For BAs (zinc blende), the shear strain between [110] and [001] is sought that yields a mean nearest-neighbour distance of 2.0653 Å, with a tolerance of 0.0010 Å. Answers are obtained from r2SCAN calculations carried out with VASP. Runs could be performed exclusively at 0, +1.12, +2.25 and +3.38 %, and no intermediate settings were considered.

An initial calculation at 0 % yields 2.0726 Å. A result that is too high at the outermost setting leaves only one direction open. The subsequent run therefore used +2.25 %, for which the value was 2.0583 Å. A linear estimate based on the last two runs places the target near +1.1 %. The closest available setting is +1.12 %, which yields 2.0654 Å. With this result inside the tolerance, the search is complete after three runs in total.